Screening crystals that contain cadmium by elastic constant C11

Goal: among 11 crystals that contain cadmium, one with an elastic constant C11 of 27 GPa, within 5 GPa. The elastic constant C11 is calculated per candidate with MACE-MPA-0+D3(BJ) in MACE 0.3.16. Earlier calculations give the mean nearest-neighbour distance for every candidate. These values are collected in the following table.

```
candidate    structure  mean nearest-neighbour distance (Å)
Zn2Cd2Te3Se        R3m                                 2.66
MgZn3CdSe5         R3m                                 2.49
MgZn3CdS5          R3m                                 2.36
ZnAl4CdO8        F-43m                                 1.94
Cd3Hg2SeS4         R3m                                 2.56
Zn2Be3Cd2S7        R3m                                 2.20
Mg2Cd4SeS5        P3m1                                 2.50
CdI2          P4_2/nmc                                 2.81
Zn2Cd4SeS5        P3m1                                 2.45
Ga2CdO4         spinel                                 2.04
AlCd2CuTe4       I-42m                                 2.66
```

Within crystals that contain cadmium, earlier results show that the elastic constant C11 is mostly lower when the mean nearest-neighbour distance is larger. Candidates are chosen with this in mind.

For AlCd2CuTe4, the first candidate, the calculation gives 57 GPa. The result exceeds the target. We pick a crystal with a larger mean nearest-neighbour distance, CdI2 at 2.81 Å, and obtain 28 GPa. This crystal meets the target of 27 GPa, and the search stops here.